Solution: picking one of the crystals of space group C222 that contain silicon with a set Debye temperature

Using PET-MAD-S 1.6 in UPET 0.3.1, candidates among 13 crystals of space group C222 that contain silicon are calculated one by one until one has a Debye temperature within 20.00 K of 656.56 K.

The mean atomic mass of each candidate is already known:

<table>
<tr><th>candidate</th><th>mean atomic mass (u)</th></tr>
<tr><td>W2MoSi6</td><td>70.2</td></tr>
<tr><td>Ca2Au3PdSi4</td><td>89.0</td></tr>
<tr><td>Ti2VWSi8</td><td>46.3</td></tr>
<tr><td>HfTa2Si6</td><td>78.8</td></tr>
<tr><td>Ta2MoSi6</td><td>69.6</td></tr>
<tr><td>TiTa2Si6</td><td>64.3</td></tr>
<tr><td>Ti2NbVSi8</td><td>38.7</td></tr>
<tr><td>TiV2Si6</td><td>35.4</td></tr>
<tr><td>Si4GeSn</td><td>50.6</td></tr>
<tr><td>HfTi2VSi8</td><td>45.8</td></tr>
<tr><td>TiNb2Si6</td><td>44.7</td></tr>
<tr><td>Ti2TaVSi8</td><td>46.0</td></tr>
<tr><td>SiGeSn2</td><td>84.5</td></tr>
</table>

Earlier results for crystals of space group C222 that contain silicon show that those with a higher mean atomic mass mostly have a lower Debye temperature. This guides the choice of the next candidate. The search begins with TiNb2Si6, which gives 692.42 K. Since the value is too high, the search moves to a higher mean atomic mass. The choice is Ti2VWSi8 (46.3 u), which gives 666.63 K. This is the crystal that was looked for, so the search ends here.